Among 10 crystals of space group P6_3/mmc, we look for one with a maximum zone-centre phonon frequency without LO shift of 107 cm⁻¹ within 20 cm⁻¹, calculating the maximum zone-centre phonon frequency without LO shift with PBEsol in the unnamed code for one candidate at a time. Earlier calculations give the mean nearest-neighbour distance of each candidate, as the following table lists.

```
candidate  mean nearest-neighbour distance (Å)
Nb4SiC3                                   2.25
Na3As                                     2.94
YGaPt2                                    2.69
Sc2Ge                                     2.80
YAuO2                                     2.07
ThCd3                                     3.08
NaLiTe2                                   2.99
PaPt3                                     2.82
MnNiSn                                    2.55
RbTlTe2                                   3.21
```

Earlier results establish a rule that holds for crystals of space group P6_3/mmc: as the mean nearest-neighbour distance rises, the maximum zone-centre phonon frequency without LO shift mostly falls. This rule steers the search. The search starts at Nb4SiC3, whose maximum zone-centre phonon frequency without LO shift is 651 cm⁻¹. The result is too high. A larger mean nearest-neighbour distance points to RbTlTe2, with 3.21 Å, and the calculation gives 119 cm⁻¹. The value lies within the tolerance, so this is the crystal in question and no further candidates need checking.